We search for the pressure that brings the mean nearest-neighbour distance of EuAl9Co2 (P6/mmm) to 2.4159 Å. The tolerance is 0.0050 Å. All runs use PET-OMat-S in UPET. Calculations can be done for 0, 5, 10 and 15 GPa and for no other setting.

The search begins with a run at 0 GPa, which gives 2.5127 Å. The value so far is too high. We know that pressure usually brings the atoms closer together. This points to 10 GPa as the next setting. It gives 2.4429 Å.

A straight line through the two latest points suggests 13.9 GPa. Running at 15 GPa, as close as the settings allow, gives 2.4166 Å. This falls within the tolerance of the target value, 2.4159 Å. The search ends after three runs.